The question addressed is which biaxial strain in the (010) plane brings the volume per atom of CsYCdSe3 (Cmcm) to 32.372 Å³, within 0.090 Å³. Answers are obtained from PBE calculations carried out in VASP. Calculations are available only at the following settings: -2, -1, 0, +1 and +2 %.

The initial setting is -2 %. This gives 31.951 Å³. The result up to this point is too low. Given that stretching a crystal usually gives it more volume, the setting -1 % is examined next. It gives 32.409 Å³. With this result inside the tolerance, the search is complete after two runs. Interpolating between the calculated points, the setting for exactly 32.372 Å³ is estimated at about -1.08 %.